The task is to find, among 13 crystals that contain indium, a crystal whose volume per atom is 10.4 Å³, with a tolerance of 0.8 Å³. Each candidate is calculated in turn using PBEsol in VASP 6.6.1. For each candidate we already know the mean atomic mass, as listed below.

```json
[
  {"candidate": "Al3GaInAs5 (Cm)", "mean atomic mass (u)": 64.0},
  {"candidate": "Ga5InSb6 (P3m1)", "mean atomic mass (u)": 99.5},
  {"candidate": "Zr2InBiTe2 (P-4m2)", "mean atomic mass (u)": 126.9},
  {"candidate": "InCuSnBi (P3m1)", "mean atomic mass (u)": 126.5},
  {"candidate": "In2Ni (antifluorite)", "mean atomic mass (u)": 96.1},
  {"candidate": "InAlN2 (P4/mmm)", "mean atomic mass (u)": 42.5},
  {"candidate": "In6Sb2AsP3 (P3m1)", "mean atomic mass (u)": 91.7},
  {"candidate": "InSnIO3 (Pmmm)", "mean atomic mass (u)": 68.1},
  {"candidate": "Ga4InAs3P2 (R3m)", "mean atomic mass (u)": 68.0},
  {"candidate": "AlGa2InSb2As2 (Pm)", "mean atomic mass (u)": 84.3},
  {"candidate": "Ga4In4Bi3SbAs4 (R3m)", "mean atomic mass (u)": 111.7},
  {"candidate": "Ga2In2SbAsP2 (P1)", "mean atomic mass (u)": 78.5},
  {"candidate": "MnInH3 (R3m)", "mean atomic mass (u)": 34.6}
]
```

Among crystals that contain indium, a higher mean atomic mass has mostly gone together with a larger volume per atom in earlier results, and this is used to choose among the candidates.

For the first candidate, In2Ni, the volume per atom comes out at 19.2 Å³.

That is too high, so the next candidate is a crystal with a lower mean atomic mass: Al3GaInAs5, whose mean atomic mass is 64.0 u. It gives 23.8 Å³.

Contrary to the rule of thumb, Al3GaInAs5 takes us further from the target. Clearly mean atomic mass is not the only factor, and we continue. As the result lies above the target, the next choice is MnInH3, with a lower mean atomic mass of 34.6 u. It gives 8.0 Å³.

Assuming a straight line through the last two results gives an estimated mean atomic mass of 39.1 u. Of the candidates still open, InAlN2, with 42.5 u, is closest. It gives 10.7 Å³.

Since this agrees with 10.4 Å³, the crystal sought has been found, after four runs.